The task is to find the pressure at which the mean nearest-neighbour distance of AlGa6Sb7 (Imm2) reaches 2.62 Å, to within 0.01 Å. Calculations with LAK in VASP are used to answer it. For this study, calculations are possible at 0, 1.5, 3 and 6 GPa and at no other setting.

A first calculation at 0 GPa yields 2.71 Å.
Because pressure usually brings the atoms closer together, a value that is too high points towards 1.5 GPa. That setting is run next and yields 2.68 Å.
Moving the right way, but not far enough: the search continued to 6 GPa, giving 2.62 Å.
This meets the target of 2.62 Å within tolerance. The search is complete after three runs.